At which strain along [0001] under uniaxial stress does Cd4TeSe3 (P3m1) have a density of 5.78 g/cm³, within 0.01 g/cm³? To be answered by PBEsol calculations in the unnamed code. Runs are available only at -3, -1.5, 0, +1.5 and +3 %.

Run 1, at 0 %: 5.71 g/cm³.

The result is too low, and stretching a crystal usually lowers its density. That points to -3 %, which was run next and gives 5.78 g/cm³. That meets the tolerance. No further runs needed.